**Mean nearest-neighbour distance of SiGe9 (I-4m2) as a function of shear strain between [001] and [100]**

At which shear strain between [001] and [100] does the mean nearest-neighbour distance of SiGe9 (I-4m2) come to 2.4336 Å, within 0.0008 Å? The question is addressed by calculations with PBEsol, carried out in the unnamed code. Runs can be carried out at 0, +1.2, +2.4 and +3.6 %, and at no other settings.

The search begins at +2.4 %, where the result is 2.4293 Å. A second run at 0 % serves to find the direction, as the first value is too low. This run yields 2.4407 Å. Drawing a straight line through the two most recent results puts the target near +1.5 %. The closest setting that can be used, +1.2 %, yields 2.4341 Å. The result is close enough to the target value of 2.4336 Å, so the search ends after three runs.